This section determines the biaxial strain in the (001) plane for which CdSO4 (Pmn2_1) has a band gap of 2.67 eV, with a tolerance of 0.02 eV. The calculations were done with Quantum ESPRESSO at the WC level. The input structures were relaxed with PBE prior to this work. Permitted settings for the runs: -1.5, 0, +1.5 and +3 %.

A first calculation at 0 % yields 2.93 eV. The value is too high, and the direction of change is not yet known, so a second run is made at +3 %, giving 2.68 eV. This is within the tolerance, and the search ends.